### WSeS (single layer): electron affinity against strain along the line at right angles to a shortest lattice vector under uniaxial stress

Target: an electron affinity of 3.671 eV for WSeS (single layer), within 0.010 eV. The strain along the line at right angles to a shortest lattice vector under uniaxial stress is varied in RPBE runs with PySCF. The geometries used here were relaxed with PBEsol beforehand. The only available settings are 0, +1, +2 and +3 %.

First run at 0 %: 3.476 eV.

The opening run took the outermost setting and fell short of the target. This leaves a single direction open. Moving to +2 % gives 3.601 eV.

The linear estimate from the last two runs is about +3.1 %, so the next run is at +3 %, the nearest setting: 3.671 eV.

The result is within tolerance, which ends the search after three runs.

In order of execution, the runs described above were:

```
strain (%)  electron affinity (eV)
0                            3.476
2                            3.601
3                            3.671
```